### Determination of the biaxial strain in the (001) plane at which Pd (fcc) attains a target density

The aim was to find the biaxial strain in the (001) plane for which the density of Pd (fcc) equals 11.90 g/cm³ to within 0.01 g/cm³. To this end, MEAM calculations were run with LAMMPS 22 Jul 2025. Calculations can be performed only at the following settings: 0, +0.75, +1.5 and +2.25 %.

The search was started at 0 %. The result was 12.02 g/cm³. So far the result is too high. It is known that stretching a crystal usually lowers its density. Accordingly, +1.5 % is chosen as the next setting, and 11.93 g/cm³ is obtained. The last two results, joined by a straight line, place the target at about +2.00 %. At +2.25 %, the nearest setting available, 11.90 g/cm³ was obtained. With 11.90 g/cm³ at +2.25 %, the target of 11.90 g/cm³ is met. The search required three runs.